For Si4Ge7Sn3 (R3m), the biaxial strain in the (0001) plane giving a volume per atom of 24.586 Å³ within 0.070 Å³ is located with PBE calculations in VASP 6.6.1. Only -1.6, -0.8, 0, +0.8 and +1.6 % are supported as settings for new runs.

At +0.8 %, a value of 25.546 Å³ is obtained.

It is known that stretching a crystal usually gives it more volume. With the current value too high, 0 % was therefore chosen next, and 25.216 Å³ was obtained.

The linear estimate based on the last two runs is -1.53 %. Taking the nearest available setting, -1.6 %, yields 24.573 Å³.

This result lies within the tolerance of the target value, so no further runs were made.